# Searching among crystals of space group C2/m for a prescribed effective electron mass

Among 9 crystals of space group C2/m, a crystal with an effective electron mass of 0.382 mₑ within 0.040 mₑ is sought. The candidates are calculated one after another with r2SCAN in the unnamed code. For each candidate, the band gap obtained in earlier calculations is given in the table below.

```
candidate  band gap (eV)
Si                  0.41
Lu2ScAlO6           4.54
Pb2SO5              3.61
La2ScInO6           4.74
La2ScAlO6           4.48
ThZr2O6             5.02
La2ScGaO6           4.55
Y2ScAlO6            4.84
ScAlIn2O6           2.21
```

In earlier results for crystals of space group C2/m, crystals with a larger band gap were mostly found to have a larger effective electron mass, and this was taken into account in choosing the next candidate. The first crystal examined is La2ScAlO6, and its effective electron mass is 0.917 mₑ. To lower the result, a crystal with a smaller band gap is selected: ScAlIn2O6 (2.21 eV). Its calculation yields 0.328 mₑ. The value is too low, and Pb2SO5, having a larger band gap of 3.61 eV, is therefore examined. It gives 0.591 mₑ. After three runs, the search was concluded without a match. A band gap between 2.21 eV and 3.61 eV is indicated for the sought crystal by the guiding rule and the data collected, but no untried candidate lies within that range. The nearest result was that of ScAlIn2O6, 0.328 mₑ.